Searching crystals that contain nickel for a target maximum atomic spin moment

We search 10 crystals that contain nickel for one with a maximum atomic spin moment of 3.070 μB, within 0.100 μB, computing candidates one by one with SCAN in VASP. The structures had been relaxed beforehand with PBEsol.

Earlier calculations give the density of states near the Fermi level of each candidate, listed below.

```
candidate,structure,DOS within 0.2 eV of the Fermi level (states/eV per atom)
Ni3Pd,Fm-3m,0.9
Fe2Ni3Pt3,Pmm2,0.5
Fe3Ni4Pt,Pmmm,0.6
AlCoNiCu,P4mm,0.6
Fe5Co2Ni3,P2/m,0.7
Ni3Ag4,I4/mmm,0.6
FeNi,CsCl type,1.2
MnNi2Si,Heusler,0.5
FeNiB,Ima2,0.5
Mn2ZnNi4Ge,C2/m,0.4
```

Among crystals that contain nickel, a higher density of states near the Fermi level has mostly gone with a smaller maximum atomic spin moment in earlier results, and the search uses this as a guide.

1. We start with Fe2Ni3Pt3, which gives 3.374 μB.
2. With the result too high, we turn to Fe3Ni4Pt, which has a higher density of states near the Fermi level (0.6 states/eV per atom). Result: 3.140 μB.

That matches the target of 3.070 μB, and the search among crystals stops here.